## Search among crystals that contain lanthanum for a given elastic constant C12

Among 10 crystals that contain lanthanum, one with an elastic constant C12 of 138 GPa within 5 GPa is sought. SevenNet-l3i5 calculations in SevenNet, one candidate at a time.

Below are the formation energies of all candidates, as calculated earlier.

```
candidate                  formation energy (eV/atom)
LaZn3Si2 (P6/mmm)                             -0.2216
KLaTi2O6 (Fm-3m)                              -3.0027
LaFeS3 (cubic perovskite)                     -1.0336
LaCeTa2Se2 (P4mm)                             -0.6390
LaSc2BiO6 (P3m1)                              -2.7654
LaY2ScO6 (P3m1)                               -3.3981
La6ZnSiC2 (P4/mmm)                            -0.2562
La3TiAl2O9 (P4/mmm)                           -3.2607
LaTiAl2O6 (P4/mmm)                            -2.7793
LaMnZn2 (P4/mmm)                              -0.0512
```

Previous results for crystals that contain lanthanum mostly pair a higher formation energy with a lower elastic constant C12, and candidates are chosen accordingly.

For LaFeS3, the first candidate, elastic constant C12 is 74 GPa.

Below the target, so a lower formation energy is tried next. LaTiAl2O6, at -2.7793 eV/atom, gives 193 GPa.

Above the target, so a higher formation energy is tried next. LaSc2BiO6, at -2.7654 eV/atom, gives 140 GPa.

This crystal is the one looked for, and the search ends here.